# Searching crystals that contain gallium for a desired transverse speed of sound

Our target is a transverse speed of sound of 1.685 km/s, within 0.080 km/s, among 10 crystals that contain gallium. Candidates are calculated one at a time with vdW-DF-C09 in SIESTA 5.4.2.

Each candidate's volume per atom is already available from earlier calculations, and we list these values here.

```
candidate                 volume per atom (Å³)
GaP (wurtzite)                            20.7
YGaO3 (cubic perovskite)                  11.1
LiGaGe (half-Heusler)                     18.1
LiGaSi (half-Heusler)                     16.8
GaInTe5 (I-4)                             32.2
GaBP2 (P3m1)                              16.0
LiMg2Ga (Heusler)                         18.4
SrGa2P2 (P6_3/mmc)                        22.3
AlGaSe5 (I-4)                             24.2
Ga2InSbAs2 (P3m1)                         27.3
```

Among crystals that contain gallium, a larger volume per atom has mostly gone together with a lower transverse speed of sound in earlier results. This trend guides which candidate we try next.

Calculating SrGa2P2 first, we find a transverse speed of sound of 3.248 km/s. This is too high, so we turn to a crystal with a larger volume per atom: GaInTe5, whose volume per atom is 32.2 Å³. It gives 1.650 km/s. GaInTe5 meets the target with 1.650 km/s, after two runs.